This search looked for the biaxial strain in the (001) plane at which TlAuSe2 (I-4m2) had a strain normal to the plane of 1.272 %, within 0.100 %. All runs used r2SCAN in VASP 6.6.1. Only the settings -1, -0.5, +0.5 and +1 % were accessible to the calculations.

The search began with a run at −0.5 % and a result of 0.637 %. Because a crystal that is stretched in a plane usually gets thinner across it, a value that was too low pointed towards −1 %. The run at −1 % gave 1.264 %. This was close enough to the target, and we stopped the search at that point.